**Setting the maximum atomic spin moment of Mn2Zn2SbAs (P4mm) by varying the biaxial strain in the (001) plane**

The aim is the biaxial strain in the (001) plane at which Mn2Zn2SbAs (P4mm) has a maximum atomic spin moment of 3.06 μB, to within 0.01 μB. Calculations use PBEsol in VASP. The choice is limited to 0, +0.8, +1.6 and +2.4 %, since calculations are possible at these settings and at no others.

A first run at 0 % yields 2.84 μB. The search began at the limit of the available settings, and the result there was too low. With only one direction left open, the next run took +0.8 % and returned 2.91 μB.

A straight line through the last two runs reaches the target at about +2.51 %. The nearest available setting, +2.4 %, gives 3.06 μB. This is within the tolerance. The search is complete after three runs.